# The elastic constant C44 of crystals that contain indium and a search for a chosen value

Among 12 crystals that contain indium, I searched for the one whose elastic constant C44 is 92 GPa, with a tolerance of 5 GPa. I calculated the elastic constant C44 for each candidate in turn using PBEsol in GPAW 26.7.0.

For each candidate, the volume per atom is known from earlier calculations, as shown in the following table.

\begin{tabular}{lrr}
\hline
candidate & structure & volume per atom (Å³) \\
\hline
KGa2In & Heusler & 23.3 \\
ScAl2InO6 & P-3m1 & 10.7 \\
In2Pt & antifluorite & 21.4 \\
Al2InAs3 & I-4m2 & 24.5 \\
MnInCl3 & R3m & 24.5 \\
Sc5InN6 & P4/mmm & 11.4 \\
InSn & CsCl type & 25.9 \\
In3AsP2 & I-4m2 & 26.2 \\
AlInAs2 & P-4m2 & 25.3 \\
InTlI2 & P4/mmm & 34.8 \\
InBi & P4/nmm & 29.1 \\
Ti3InC & Pm-3m & 14.8 \\
\hline
\end{tabular}

I chose the next candidate based on earlier results for crystals that contain indium, where a larger volume per atom usually comes with a lower elastic constant C44.

I started with Sc5InN6, which gave 152 GPa. This was too high, so I chose a crystal with a larger volume per atom next: In2Pt, whose volume per atom is 21.4 Å³. It gave 33 GPa. From a linear estimate based on the last two results, the target should lie near a volume per atom of 16.4 Å³. The closest remaining candidate was Ti3InC, at 14.8 Å³, which gave 89 GPa. So this is the crystal I was searching for, and I stopped at this point.